Choice of pressure for a set mean nearest-neighbour distance of B2PN (P-6m2)

Which pressure gives B2PN (P-6m2) a mean nearest-neighbour distance of 1.6663 Å? The tolerance is 0.0007 Å. Runs with PBE+D3(BJ) in ABINIT 10.8.3 settle this. Runs are available only at the following settings: 0, 1.5, 3, 4.5 and 6 GPa.

At 0 GPa the result is 1.6795 Å.
The result up to now is too high. The relevant fact is that pressure usually brings the atoms closer together. This points toward 3 GPa. At 3 GPa the value is 1.6724 Å.
A straight line through the two latest points reaches the target at roughly 5.6 GPa. The setting 6 GPa comes closest. The run there gives 1.6664 Å.
The result matches the target of 1.6663 Å within the tolerance. The search stops after three runs.

The table below lists all runs in the order in which they were made.

| pressure (GPa) | mean nearest-neighbour distance (Å) |
|---|---|
| 0 | 1.6795 |
| 3 | 1.6724 |
| 6 | 1.6664 |